# Setting the transverse strain of AlNi (CsCl type) by strain along [111] under uniaxial stress

I ran PET-OMAD-S in UPET to find the strain along [111] under uniaxial stress at which AlNi (CsCl type) reaches a transverse strain of 0.424 %. The tolerance was 0.040 %. At the moment the only settings I can compute are -2, -1, +1 and +2 %.

At +1 %, the first result is -0.210 %. Right now the value is too low. Since a crystal that is stretched in one direction usually shrinks across it, I moved to -1 %. The value there is 0.204 %. The linear estimate from the last two runs is about -2.1 %. I used -2 %, the closest setting, and got 0.411 %. That result meets the target within the tolerance. No further runs are needed.